## Mean nearest-neighbour distance of RuMoTe2Se2 (P2/m) versus pressure: search for a target value

The aim is to find the pressure at which the mean nearest-neighbour distance of RuMoTe2Se2 (P2/m) reaches 2.555 Å, within 0.001 Å. Calculations with PBE in GPAW 26.7.0 are used. Only the settings 0, 1, 2 and 4 GPa are accessible to the calculations.

The first run, at 0 GPa, gives 2.567 Å. The result so far is too high. The search continues on the side indicated by the fact that pressure usually brings the atoms closer together, with 2 GPa giving 2.554 Å.

With the target of 2.555 Å met within tolerance, no further run is needed. The search took two runs. Between the runs, the interpolated setting for exactly 2.555 Å is about 1.85 GPa.